Among 10 crystals of space group P3m1, a crystal is sought whose transverse speed of sound is 5.235 km/s, within 0.100 km/s. Each candidate is calculated in turn with GFN1-xTB, using tblite.

The volume per atom of every candidate is known from previous calculations and is tabulated as follows.

<table>
<tr><th>candidate</th><th>volume per atom (Å³)</th></tr>
<tr><td>AlGa2In3P6</td><td>24.0</td></tr>
<tr><td>Si5GeSn2</td><td>24.7</td></tr>
<tr><td>SiGe2</td><td>23.5</td></tr>
<tr><td>GaAlAs2</td><td>22.8</td></tr>
<tr><td>In3AsP2</td><td>27.0</td></tr>
<tr><td>TaSi3Ge3C</td><td>19.2</td></tr>
<tr><td>GaInP2</td><td>24.1</td></tr>
<tr><td>Ge5PbC6</td><td>13.1</td></tr>
<tr><td>B8P7N</td><td>11.1</td></tr>
<tr><td>Ge11Pb</td><td>25.6</td></tr>
</table>

For crystals of space group P3m1, previous results indicate that the transverse speed of sound is mostly lower where the volume per atom is larger. Candidates are chosen accordingly.

1. The calculation for GaInP2, the first candidate, gives a transverse speed of sound of 2.773 km/s.
2. The result falls short of the target, so the search turns to a smaller volume per atom. With Ge5PbC6, whose volume per atom is 13.1 Å³, the value is 3.753 km/s.
3. The value lies below the target. The next candidate has a smaller volume per atom: B8P7N, at 11.1 Å³, which gives 7.053 km/s.

Status: no match. Wanted volume per atom: between 11.1 Å³ and 13.1 Å³, as inferred from the results so far and the search rule. Untried candidates in that range: none. Closest result: Ge5PbC6, 3.753 km/s.